**Finding the strain along [001] under uniaxial stress at which SnS2 (I4/m) attains a chosen transverse strain**

The aim here is to find at which strain along [001] under uniaxial stress the transverse strain of SnS2 (I4/m) comes to -0.279 %, within 0.060 %. I answer this with LDA calculations in SIESTA 5.4.2. Calculations can be carried out only at the following settings: -1.5, -0.75, +0.75 and +1.5 %.

I began at -0.75 % and obtained 0.298 %. The value obtained so far was too high. Since a crystal that is stretched in one direction usually shrinks across it, I chose +0.75 % as the next setting, which gave -0.289 %. With this value inside the tolerance, I stopped the search after two runs in total. If I interpolate between the runs, I obtain about +0.724 % as the setting giving exactly -0.279 %.